This entry documents a search among 11 elemental crystals for an elastic constant C12 of 32 GPa (tolerance 6 GPa), evaluating candidates individually with PW91 in SIESTA.

For reference, the volumes per atom of the candidates, taken from earlier calculations, are as follows.

| candidate | volume per atom (Å³) |
|---|---|
| Ti (fcc) | 17.381 |
| Ni (fcc) | 10.771 |
| Mn (bcc) | 10.947 |
| Ta (P6/mmm) | 18.547 |
| Nb (bcc) | 18.144 |
| Nb (P6/mmm) | 18.521 |
| In (bcc) | 28.236 |
| Ag (fcc) | 18.072 |
| Li (bcc) | 19.912 |
| Ti (P6/mmm) | 17.163 |
| Zr (P6/mmm) | 23.048 |

In earlier results for elemental crystals, the elastic constant C12 was mostly lower when the volume per atom was larger. This tendency is used to select among the candidates. For Ag, the first crystal calculated, the elastic constant C12 is 82 GPa. The value is above the target. Next comes a crystal with a larger volume per atom: Zr, at 23.048 Å³. Its result is 76 GPa. To bring the result down, a crystal with a larger volume per atom is chosen, namely In at 28.236 Å³, and it yields 32 GPa. With this result the target of 32 GPa is met within the tolerance, and this crystal is therefore the answer.